## Dependence of the in-plane stress of Ba2LuCu3O6 (P4/mmm) on biaxial strain in the (110) plane

The biaxial strain in the (110) plane required for the in-plane stress of Ba2LuCu3O6 (P4/mmm) to reach 1.59 GPa, within a tolerance of 0.40 GPa, is located by a series of PBEsol runs in the unnamed code. The accessible settings were limited to -2, -1, +1 and +2 %, and no intermediate values were considered.

At -2 %, a value of -4.19 GPa is obtained. The value obtained so far was too low. Since more stretching needs more tensile stress, the search was moved to +1 %, where 1.77 GPa was obtained. The target of 1.59 GPa is thus met within the tolerance, and no further runs were required.